At what share of Sn replaced by Pb does the lattice parameter c of SiGeSn2 (Pmm2) come to 6.008 Å, within 0.009 Å? The runs below, done with LDA in CP2K, answer this. I should say that runs are possible at 0, 25, 50 and 100 % and at nothing in between.

At 25 %, the first calculation gave 6.035 Å. That is too high, and from one run alone it isn't clear which way to go, so the second run was at 100 %. It gave 6.528 Å. The result moved away from the target, so I went to the other side, to 0 %, which gave 5.992 Å. 0 % and 25 % are neighbouring settings, and the target of 6.008 Å lies between their results, but neither comes within the tolerance. The closer of the two is 0 %, at 5.992 Å. A straight line between the two results would reach 6.008 Å at about 9 %.